Which of 9 crystals that contain titanium has a mean nearest-neighbour distance of 1.928 Å, within 0.030 Å? We calculate the mean nearest-neighbour distance one candidate at a time with optB88-vdW in CP2K.

For all candidates, the mean atomic mass is known in advance:

```
candidate   structure  mean atomic mass (u)
TiWSeS3          P3m1                 67.81
Ti2Te2C        I4/mmm                 72.59
TiPd             Pmma                 77.14
HfTiBrN2Cl         Pm                 61.62
TiSi2O6          C222                 22.23
TiTaNbC3         P3m1                 59.63
Ti3NbGe2         I4mm                 63.63
TiO2           P2_1/c                 26.62
TiAl2            Cmmm                 33.94
```

In crystals that contain titanium, a larger mean nearest-neighbour distance mostly goes with a higher mean atomic mass, according to earlier results. This guides the search.

For Ti3NbGe2, the first candidate, the mean nearest-neighbour distance is 2.652 Å.

The value is above the target. We move to a lower mean atomic mass and try TiSi2O6 (22.23 u), which gives 1.646 Å.

From the last two results, a straight line gives about 33.84 u for the mean atomic mass. We take TiAl2 (33.94 u) and get 2.729 Å.

Fitting a straight line to the last two results points to about 25.28 u in mean atomic mass. Among those left, TiO2 is nearest with 26.62 u. Its result is 1.919 Å.

That is the crystal we were after. The search ends.